Among 9 crystals of three elements, one with a bulk modulus of 94.4 GPa, within 7.0 GPa, is sought. Calculations use PBEsol in Quantum ESPRESSO, one candidate per run.

Candidate mean nearest-neighbour distances from earlier calculations are tabulated below.

```json
[
  {"candidate": "TiAl6W (Cmmm)", "mean nearest-neighbour distance (Å)": 2.674},
  {"candidate": "NaAlSi (P4/nmm)", "mean nearest-neighbour distance (Å)": 2.744},
  {"candidate": "CsLiSe (P4/nmm)", "mean nearest-neighbour distance (Å)": 2.951},
  {"candidate": "Ba2SbCl (R-3m)", "mean nearest-neighbour distance (Å)": 3.371},
  {"candidate": "Al3InO6 (R3)", "mean nearest-neighbour distance (Å)": 1.898},
  {"candidate": "CuGeP2 (I-42d)", "mean nearest-neighbour distance (Å)": 2.257},
  {"candidate": "Rb4Br3Cl (Pm-3m)", "mean nearest-neighbour distance (Å)": 3.388},
  {"candidate": "HfPdSi (Pnma)", "mean nearest-neighbour distance (Å)": 2.554},
  {"candidate": "Cs3RbI4 (Im-3m)", "mean nearest-neighbour distance (Å)": 3.872}
]
```

Among crystals of three elements, mean nearest-neighbour distance and bulk modulus mostly move in opposite directions in earlier results: a larger mean nearest-neighbour distance goes with a lower bulk modulus. The search uses this.

The first candidate is CsLiSe, with a bulk modulus of 20.5 GPa.

Since the value falls short of the target, CuGeP2 is chosen next for its smaller mean nearest-neighbour distance of 2.257 Å. Result: 94.8 GPa.

The target of 94.4 GPa is met by this crystal, and the search stops here.